### Selection of a crystal with a target minimum direct gap from crystals that contain oxygen

A minimum direct gap of 8.073 eV, within 0.100 eV, was sought among 10 crystals that contain oxygen by calculating one candidate at a time with PBE0 in VASP 6.6.1. The crystal structures had previously been relaxed with PBE. For all candidates, the mean atomic mass is known in advance, as listed below.

```
candidate	structure	mean atomic mass (u)
HfSiO4	P2_1/c	45.1
ScBiO3	P3m1	60.4
Sc2SeO2	I4/mmm	40.2
Sr2HfTiO6	Amm2	49.8
LaSc2AlO6	R3	35.2
SnPbO3	cubic perovskite	74.8
SiO2	P4_32_12	20.0
BaSrZr2O6	P4/mmm	50.3
KScTi2O6	Amm2	27.6
YSc2AlO6	R3	30.2
```

Earlier results for crystals that contain oxygen show that those with a higher mean atomic mass mostly have a smaller minimum direct gap. This relation was used to guide the choice of candidates.

For SnPbO3, the first candidate, the calculation gave 4.384 eV. As the value fell short of the target, LaSc2AlO6, whose mean atomic mass is lower at 35.2 u, was calculated next and gave 6.670 eV. This result is too low, so a candidate with a lower mean atomic mass was taken next: SiO2, with a mean atomic mass of 20.0 u. It gave 8.063 eV. The search was accordingly concluded, this crystal being the one that was looked for.